# Locating the biaxial strain in the (001) plane at which CrCo2CuO4 (C2/m) reaches a set density

We search for the biaxial strain in the (001) plane that brings the density of CrCo2CuO4 (C2/m) to 5.712 g/cm³, allowing 0.007 g/cm³, using PET-OMat-S in UPET 0.3.1. Runs are possible only at 0, +0.8, +1.6 and +2.4 %, so the answer is limited to these settings.

We start at 0 % and obtain 5.856 g/cm³. So far the result is too high. It is known that stretching a crystal usually lowers its density. This points to +0.8 % as the next setting, which yields 5.809 g/cm³. Drawing a straight line through the last two points gives about +2.45 %. The nearest setting we can use, +2.4 %, yields 5.715 g/cm³. This is within the tolerance, so the search stops here.

Table of runs to date, in the order performed:

```
strain (%)  density (g/cm³)
0                     5.856
0.8                   5.809
2.4                   5.715
```